The task is to find, among 11 crystals that contain tantalum, one whose bulk modulus equals 150 GPa within 5 GPa. Each candidate is calculated in turn with UPET at the PET-MAD-S 1.6 level.

In the following table, the volume per atom known from earlier calculations is shown for each candidate.

| candidate | volume per atom (Å³) |
|---|---|
| Ta2C (CdI2 type) | 13.82 |
| HfTa2N3 (P-3m1) | 10.99 |
| TiTa2NbC4 (C2/m) | 10.91 |
| ZrTaSi2Ge2 (C2) | 16.15 |
| Ti2Ta (P3m1) | 17.39 |
| Ta2Nb3P5 (R-3m) | 16.43 |
| TaMoSiC (R3m) | 13.34 |
| Ta2Nb2MoC5 (R-3m) | 11.05 |
| Ti4TaW3C4 (Cm) | 12.71 |
| TaNbW2Si6Ge2 (Pc) | 14.29 |
| TaVSi2 (R-3m) | 15.54 |

Earlier results for crystals that contain tantalum show that a larger volume per atom mostly goes with a lower bulk modulus. This is used to guide the choice of candidates. A first calculation is made for HfTa2N3, giving 254 GPa. Too high a value calls for a larger volume per atom, and ZrTaSi2Ge2, with 16.15 Å³, is calculated next, yielding 135 GPa. A straight line through the last two results puts the target at a volume per atom of about 15.50 Å³. Of the remaining candidates, TaVSi2 comes nearest (15.54 Å³) and gives 152 GPa. The target, 150 GPa, is met by this crystal, which is therefore the one sought.